The task is to find the biaxial strain in the (001) plane that gives W4Te7Se (Pm) a density of 9.51 g/cm³, to within 0.02 g/cm³. The density is calculated with PBE+D3(BJ) in VASP. The settings open to calculation are 0, +1.5, +3 and +4.5 %.

A first calculation at +1.5 % gives 9.65 g/cm³. The value so far is too high. It is known that stretching a crystal usually lowers its density. The next setting is therefore +4.5 %, on the side this points to. It gives 9.38 g/cm³. The last two runs define a straight line. It meets the target at roughly +3.1 %, so the next run is at +3 %. The value is 9.52 g/cm³. This meets the target of 9.51 g/cm³ within the tolerance. The search stops after three runs.